The exercise asked which of 16 crystals of space group C2 had a shear modulus of 56 GPa, within 2 GPa. The shear modulus was calculated with SevenNet-0 in SevenNet, one candidate at a time.

Before the search, we gathered the volume per atom of each candidate from earlier calculations:

```
candidate	volume per atom (Å³)
HfSi2SnO8	21.343
Co4RuMo3	13.106
Al6SbAs2P3	22.849
ZrSi3Ge2N8	11.300
ZrTaSi2Ge2	16.438
Sc5Zr3Si8	17.974
Mg10GeBi	22.898
CdSi2PbO7	13.065
Mg2Ge2AsP3	23.287
LuScSi2O7	12.239
Si3SnO8	16.543
HfCdSi2O7	12.558
CdSi2SnO7	12.400
Li2Ga2TeO3	17.969
CdSi2GeO7	11.256
Mg2Ge2As3P	24.724
```

The choice was guided by earlier results for crystals of space group C2: among them, a larger volume per atom mostly came with a lower shear modulus. Starting with Li2Ga2TeO3, we found a shear modulus of 16 GPa. The last value fell short of the target, so CdSi2GeO7, with its smaller volume per atom of 11.256 Å³, was calculated next, giving 60 GPa. Treating the last two results as lying on a straight line suggested a volume per atom of about 11.866 Å³, so LuScSi2O7, with 12.239 Å³, was calculated next, yielding 65 GPa. The rule of thumb failed for LuScSi2O7, whose result moved away from the target. Since volume per atom evidently did not settle the matter alone, we carried on. Being too high, the result led to the choice of Co4RuMo3, a crystal with a larger volume per atom of 13.106 Å³, which yielded 52 GPa. According to a straight line through the two latest points, the target corresponded to a volume per atom near 12.839 Å³. We chose CdSi2PbO7, whose volume per atom of 13.065 Å³ came closest, and obtained 44 GPa. The result for CdSi2PbO7 moved away from the target, against the rule of thumb, so volume per atom was not all that counted. The search went on. Since the value was below the target, the search moved to a smaller volume per atom with CdSi2SnO7, at 12.400 Å³, which gave 56 GPa. This crystal met the target within the tolerance, and the search ended after six runs.